# Tuning the minimum direct gap of Al2SbP (R3m) by pressure

At which pressure does Al2SbP (R3m) have a minimum direct gap of 0.991 eV, within 0.010 eV? We answer this question with r2SCAN calculations in VASP 6.6.1. We can only run the calculations at 0, 2, 4, 6 and 8 GPa.

We start at 8 GPa and obtain 1.092 eV. I start at one end of the range, and the result is too high. This leaves settings on one side only. With 4 GPa, the value becomes 0.984 eV.

The result falls within the tolerance, so no further run is needed. By interpolation between the runs, the value of exactly 0.991 eV corresponds to about 4.26 GPa.